At what biaxial strain in its plane does BiSbTe3 (single layer) reach a band gap of 0.72 eV, within 0.01 eV? Calculations with PBEsol in GPAW 26.7.0 can answer that, as follows. Of all the settings one might want, only -1, -0.5, 0, +0.5 and +1 % can actually be computed.

The first run, at 0 %, gives 0.77 eV. That is too high, and from one run alone it is not clear which way to go, so a second run is made at -1 %. It gives 0.86 eV. Fitting a straight line to the last two runs gives roughly +0.56 %. Taking the nearest available setting, +0.5 %, the result is 0.72 eV. That counts as a match for the target, and the search is finished after three runs.